### NaZnHCl2 (Pmmm): which pressure gave the band gap we were after

What we set out to find was the pressure that brought the band gap of NaZnHCl2 (Pmmm) to 2.15 eV within 0.01 eV, using PBE calculations in Quantum ESPRESSO 7.5. Only the settings 0, 5, 10, 15 and 20 GPa are admissible for the calculations.

To begin with we ran at 0 GPa, and the result was 2.31 eV.

That first run, at the outermost setting, gave a value that was too high. Nothing lay past it, so we went the other way to 5 GPa, and the result was 2.27 eV.

A straight line through the last two runs reached the target at about 20.0 GPa. The nearest setting available was 20 GPa, and it gave 2.09 eV.

Joining the last two results with a straight line pointed to about 15.0 GPa for the target. The run at 15 GPa, the nearest available setting, gave 2.15 eV.

This was close enough to 2.15 eV, so no further runs were needed.

To keep track, we put all of those runs into one table, in the order we ran them.

```
pressure (GPa)	band gap (eV)
0	2.31
5	2.27
20	2.09
15	2.15
```